# Screening crystals that contain gallium by band gap

We look for a crystal among 10 crystals that contain gallium whose band gap is 0.761 eV, within 0.070 eV. The band gap is calculated with LDA, using VASP, for one candidate after the other. The crystal structures were relaxed beforehand with PBE, a different method from the one used for these calculations.

The following table shows the known mean atomic mass of each candidate.

| candidate | mean atomic mass (u) |
|---|---|
| Li3Ga (Fm-3m) | 22.6 |
| Y6AlGaN8 (C2/m) | 46.4 |
| AlGa3B2P6 (Cm) | 37.0 |
| V3Ga (Cmmm) | 55.6 |
| HfGa6W (C2/m) | 97.6 |
| ScGaN2 (R-3m) | 35.7 |
| NbV2Ga (Ama2) | 66.1 |
| Al2GaInO6 (P-6m2) | 33.5 |
| AlGa5As6 (R3) | 68.8 |
| ScGaO3 (R32) | 32.5 |

We can narrow the search with a trend seen in earlier results for crystals that contain gallium: those with a higher mean atomic mass mostly have a smaller band gap.

The search starts with ScGaO3, which gives 3.591 eV. The value lies above the target. We therefore choose a crystal with a higher mean atomic mass, namely HfGa6W (97.6 u), which gives 0.000 eV. The value lies below the target. We therefore choose a crystal with a lower mean atomic mass, namely AlGa5As6 (68.8 u), which gives 0.225 eV. That is too low. Moving to a lower mean atomic mass, we take V3Ga, whose mean atomic mass is 55.6 u. Its result is 0.000 eV. For V3Ga, the value moved away from the target, contrary to the rule of thumb. This shows that the mean atomic mass does not decide everything, and we continue. Since the result is below the target, we look for a lower mean atomic mass. AlGa3B2P6, at 37.0 u, gives 0.767 eV. With a result this close to 0.761 eV, this crystal is the answer, found after five runs.